At which biaxial strain in the (110) plane does the volume per atom of InAgSe2 (P-4m2) reach 26.606 Å³, within 0.020 Å³? LDA calculations in VASP answer this. Runs can be done only at -1.5, 0, +1.5 and +3 %.

A first calculation at 0 % yields 26.450 Å³. So far the result is too low, and stretching a crystal usually gives it more volume. The search therefore moves to +3 % and obtains 26.724 Å³. The linear estimate from the last two runs is about +1.7 %, so the next run is at +1.5 %, the closest available setting: 26.604 Å³. That meets the target 26.606 Å³ within the tolerance. Search complete after three runs.